A target formation energy among crystals of space group I-42m

We have 9 crystals of space group I-42m and want one whose formation energy is -1.8817 eV/atom, plus or minus 0.0700 eV/atom. One candidate at a time, we calculate it with PBE+D3(BJ) in VASP. The table below lists the mean nearest-neighbour distance for every candidate, taken from earlier calculations.

```json
[
  {"candidate": "Be3HgO4", "mean nearest-neighbour distance (Å)": 1.76},
  {"candidate": "ZnGa2S4", "mean nearest-neighbour distance (Å)": 2.30},
  {"candidate": "AlPO4", "mean nearest-neighbour distance (Å)": 1.61},
  {"candidate": "Cu2WS4", "mean nearest-neighbour distance (Å)": 2.26},
  {"candidate": "ZnBe3O4", "mean nearest-neighbour distance (Å)": 1.70},
  {"candidate": "Li2AlGaI8", "mean nearest-neighbour distance (Å)": 2.67},
  {"candidate": "ZnCdHg2I8", "mean nearest-neighbour distance (Å)": 2.75},
  {"candidate": "MgBe3O4", "mean nearest-neighbour distance (Å)": 1.70},
  {"candidate": "Be3CdO4", "mean nearest-neighbour distance (Å)": 1.74}
]
```

The choice is guided by earlier results for crystals of space group I-42m, in which a larger mean nearest-neighbour distance mostly came with a higher formation energy. We start with MgBe3O4, and its formation energy comes out at -2.6824 eV/atom. We're under the target, so the next candidate should have a larger mean nearest-neighbour distance. Cu2WS4 has 2.26 Å, and it comes out at -0.4587 eV/atom. Since that's too high, we look for a smaller mean nearest-neighbour distance. For Be3CdO4 the mean nearest-neighbour distance is 1.74 Å, and the result is -2.1339 eV/atom. Fitting a straight line through the last two results gives a mean nearest-neighbour distance near 1.82 Å. We pick Be3HgO4, at 1.76 Å, the nearest one left, and get -1.8909 eV/atom. Since the result is within the tolerance of the target value, this is the crystal we wanted.